### A survey of crystals of three elements in search of a wanted effective electron mass

Suppose we need a crystal with an effective electron mass of 0.366 mₑ, within 0.030 mₑ, from a set of 13 crystals of three elements. Calculations with PBEsol in VASP are done for one candidate after another.

The following table gives the minimum direct gap of the candidates, as found in earlier calculations.

```
candidate	structure	minimum direct gap (eV)
Mg3Zn2S5	I4/mmm	1.29
LiAuO	Cmme	1.39
InAlN2	C2	0.97
BaNaF3	cubic perovskite	6.09
NaBrO3	R3m	3.30
Mg3Zn5O8	Cm	1.45
Al3InP4	R3m	1.96
ZnCd3Te4	P-43m	0.75
Sn2SO5	C2/m	2.73
RbAuCl4	P2_1/c	1.43
Ga2CdO4	Cc	0.99
Al3PN2	Cmc2_1	2.48
Y2Br3N	Ibam	2.85
```

In earlier results for crystals of three elements, the minimum direct gap and the effective electron mass mostly rise together, those with a larger minimum direct gap having a larger effective electron mass. We follow this trend in choosing.

A first calculation for Sn2SO5 yields an effective electron mass of 0.585 mₑ.

This is too high, so we turn to a crystal with a smaller minimum direct gap: Mg3Zn5O8, with 1.45 eV. It gives 0.224 mₑ.

The last two results, taken along a straight line, point to a minimum direct gap of about 1.95 eV. Among those left, Al3InP4 with 1.96 eV is nearest, and it gives 0.334 mₑ.

A straight line through the last two results puts the target at a minimum direct gap of about 2.11 eV. Of the remaining candidates, Al3PN2 comes nearest with 2.48 eV, and it gives 0.377 mₑ.

This is the crystal we wanted, and the search ended after four runs.